This search finds the share of P replaced by C for which the lattice parameter a of WP2 (Cmc2_1) equals 3.174 Å within 0.002 Å. Calculations: r2SCAN, the unnamed code. The search is limited to 0, 4.17, 6.25 and 12.5 %. Runs at other settings are not possible.

A first calculation at 0 % returns 3.184 Å.

The first run used an end setting and gave a value that was too high. Only settings on one side remain. The next is 4.17 %, which gives 3.174 Å. The result meets the tolerance. We stop here.